We look for the biaxial strain in its plane that gives W2Se3S (single layer) a film height of 3.392 Å, within 0.005 Å, using PBE calculations in CP2K. The available runs cover 0, +1.2, +2.4 and +4.8 % and nothing in between.

A first run at 0 % returns 3.418 Å. The search began at one boundary of the settings, where the value proved too high. Moving to the only side left, it tries +2.4 % and finds 3.365 Å.

The last two results, joined by a straight line, suggest about +1.2 %. At +1.2 %, the nearest setting on offer, the value is 3.391 Å. This result falls inside the tolerance, and the search stops here.